### Which of the crystals that contain selenium meets the longitudinal speed of sound requirement

The goal is a longitudinal speed of sound of 4.645 km/s, within 0.070 km/s, and the candidates are 13 crystals that contain selenium. Calculations with LDA in VASP are done for one candidate at a time.

The table below lists the mean nearest-neighbour distance of every candidate, taken from earlier calculations.

| candidate | structure | mean nearest-neighbour distance (Å) |
|---|---|---|
| Mg4Te3Se | P-43m | 2.648 |
| BeCdSeS | P3m1 | 2.216 |
| NaTaSeS | P-6m2 | 2.588 |
| ZnBeSe2 | P-4m2 | 2.275 |
| Pb5SeS4 | I4/mmm | 2.921 |
| NaYSe2 | R-3m | 2.855 |
| Li3PSe2S2 | Fmm2 | 2.223 |
| NaVSeS | P-6m2 | 2.496 |
| ZnSe | zinc blende | 2.416 |
| CsKCdSe2 | P-4m2 | 2.957 |
| NaNbSeS | P-6m2 | 2.590 |
| In4SeS5 | C2 | 2.544 |
| Cd4TeSe2S | Pm | 2.581 |

In earlier results for crystals that contain selenium, the mean nearest-neighbour distance and the longitudinal speed of sound mostly move in opposite directions, so that a larger mean nearest-neighbour distance tends to mean a lower longitudinal speed of sound. The candidates are picked with this in mind.

The search begins with Pb5SeS4. Its longitudinal speed of sound is 3.644 km/s.

Since the value is too low, the next choice is NaTaSeS, with a smaller mean nearest-neighbour distance of 2.588 Å. The result is 4.620 km/s.

The result lies within the tolerance, which makes this the crystal the search set out to find.